Adjustment of pressure to reach a chosen band gap for TaNbO5 (Pm)

At which pressure the band gap of TaNbO5 (Pm) reaches 3.739 eV, within 0.100 eV, is determined below by a series of G0W0@PBE calculations in VASP. Before these calculations, all structures were relaxed with LDA. The available runs are restricted to the settings 0, 4, 8 and 12 GPa.

The first run, at 0 GPa, gives 3.228 eV.

Because the initial run was made at the extreme setting and its value was too low, the search could continue in one direction only. At 4 GPa the value is 3.464 eV.

From the last two runs, a linear estimate puts the target at approximately 8.7 GPa. The next run is therefore at 8 GPa, the nearest setting available, and gives 3.945 eV.

The results for 4 GPa and 8 GPa enclose the target of 3.739 eV, but both miss it by more than the tolerance, and no other setting lies between them. The best available result is 3.945 eV, for 8 GPa. A linear estimate puts the target at about 6.3 GPa.

The following table summarises every run in the order in which it was carried out.

| pressure (GPa) | band gap (eV) |
|---|---|
| 0 | 3.228 |
| 4 | 3.464 |
| 8 | 3.945 |